We want the strain along the line at right angles to a shortest lattice vector under uniaxial stress at which GaIn3Te2Se2 (single layer) has a band gap of 1.19 eV, to within 0.01 eV, and we find it with LDA calculations in PySCF. The structures themselves were not relaxed in these calculations. That step had been done earlier with PBEsol. Only -2, -1, 0, +1 and +2 % are available as settings for the runs.

At 0 %, the first calculation comes out at 1.21 eV. That is too high, and a single run does not show which way to go, so the next run is at +2 %. It gives 1.15 eV. The linear estimate from the last two runs is about +0.7 %. The nearest setting to that is +1 %, and the run there gives 1.19 eV. This is close enough to the target of 1.19 eV, and the search stops.